We want to know at which biaxial strain in the (100) plane the density of ZnCoSiO4 (Imma) comes to 5.417 g/cm³, allowing 0.010 g/cm³ either way. PBEsol calculations in VASP will tell us. The available runs cover -2, -1, 0, +1 and +2 %, and no other settings.

Our first run is at −1 %. The result is 5.348 g/cm³. The current value is too low. We know that stretching a crystal usually lowers its density. That points to −2 % as the next setting, and it gives 5.413 g/cm³. That is close enough to the target of 5.417 g/cm³, and we stop after two runs.